Among 9 crystals that contain arsenic, we want one whose effective hole mass comes to 0.103 mₑ, within 0.008 mₑ. Calculations run one candidate at a time with PBE in CP2K. Before these calculations, all structures were relaxed with LDA.

Earlier calculations give the minimum direct gap of each candidate, listed below.

```
candidate    structure  minimum direct gap (eV)
GaIn2AsP2         Imm2                    0.697
AlGa2InAs4          Cm                    0.625
Al2Ga3As2P3        R3m                    1.343
In2BAsP2          Imm2                    0.731
Al5SbAs3P          R3m                    0.804
Ga2AsP              Pm                    1.196
AlIn2AsP2         Imm2                    1.192
Al2AsP             R3m                    2.224
Li2SnBiAsS6         P3                    1.309
```

Earlier results for crystals that contain arsenic show that those with a larger minimum direct gap mostly have a larger effective hole mass, which helps choose where to look next.

To start, we calculate Al5SbAs3P and get 0.289 mₑ. The result is too high, so the next minimum direct gap should be smaller. AlGa2InAs4 has 0.625 eV. It gives 0.105 mₑ. That matches the target of 0.103 mₑ, and the search ends after two runs.